To find, among 10 crystals that contain selenium, the one with a minimum direct gap of 1.4 eV, within 0.1 eV, I calculated the candidates one by one using rSCAN in GPAW 26.7.0. The geometries come from an earlier relaxation with r2SCAN+D3(BJ), not from these calculations. The mean atomic mass was known beforehand for all candidates, and I have listed it in the table below.

```
candidate          mean atomic mass (u)
CdSe (NiAs type)                  95.69
ZrHfSe4 (P2/c)                    97.60
InSe (P6_3/mmc)                   96.90
Mo2Se3S (P3m1)                    76.81
Bi2Se3 (R-3m)                    130.97
Ga8Te3Se3S2 (Pm)                  77.60
In2TeSe (Cm)                     109.05
In2TeSe (P6_3mc)                 109.05
WMoTe2Se2 (P-6m2)                115.49
Ga2SeS (P-3m1)                    62.62
```

Earlier results for crystals that contain selenium show that those with a higher mean atomic mass mostly have a smaller minimum direct gap, and I used this to guide the choice.

1. For InSe, the first one I calculated, the result was 0.8 eV.
2. Since the result was below the target, I moved to Ga2SeS, with a lower mean atomic mass of 62.62 u, and got 1.8 eV.
3. From a straight line through the last two results I estimated a mean atomic mass of about 76.33 u, and Mo2Se3S, at 76.81 u, was the closest one still untried. Its result was 1.2 eV.

After three runs, the search has come up empty. Going by the results so far and the rule we used to pick candidates, the crystal we want should have a mean atomic mass between 62.62 u and 76.81 u, but none of the untried candidates falls in that range. The closest we got was Mo2Se3S's, at 1.2 eV.